# The effective hole mass of crystals of four elements and a search for a set value

Among 12 crystals of four elements, we search for an effective hole mass of 0.930 mₑ, with a tolerance of 0.070 mₑ. The effective hole mass is calculated for one candidate after another, with PBE in GPAW 26.7.0. For each candidate, the minimum direct gap is already known from earlier calculations. The table shows these values.

```
candidate           minimum direct gap (eV)
NaScHf2O6 (I-42m)                     3.165
ZnGaS2Cl (P2/m)                       1.002
NaScZr2O6 (Amm2)                      3.683
Li2NbBiO6 (R3)                        1.526
Zn2CdHgTe4 (Cm)                       0.356
NaBiSeS (I4_1md)                      0.831
TiCu2PbSe4 (I-4)                      0.759
Ti2NiPtSn2 (R3m)                      0.980
Cs3BiSbI9 (P3m1)                      1.810
Zn6BeCdS8 (P-42m)                     2.080
Li3LaSeC (P3m1)                       1.725
Ti2SnPb3O9 (P-3m1)                    2.551
```

For crystals of four elements, earlier results show that the minimum direct gap and the effective hole mass mostly rise together. So a larger minimum direct gap points to a larger effective hole mass. I chose candidates with this in mind. We start with Zn2CdHgTe4. The result is 0.120 mₑ. This is too low. So we pick a crystal with a larger minimum direct gap: Li3LaSeC, with 1.725 eV. It gives 1.120 mₑ. The last two results give a linear estimate of about 1.465 eV for the minimum direct gap. Among those left, Li2NbBiO6 is nearest, at 1.526 eV. It gives 2.077 mₑ. For Li2NbBiO6, the result went the wrong way. The rule of thumb does not hold here. The minimum direct gap alone does not decide the result. The search goes on. Since the result is too high, we look for a smaller minimum direct gap. TiCu2PbSe4 has 0.759 eV. Its result is 0.569 mₑ. From the last two results, a straight line suggests a minimum direct gap near 0.943 eV. We take Ti2NiPtSn2, whose minimum direct gap is 0.980 eV. The result is 0.924 mₑ. It meets the target within the tolerance. The search needed five runs to find this crystal.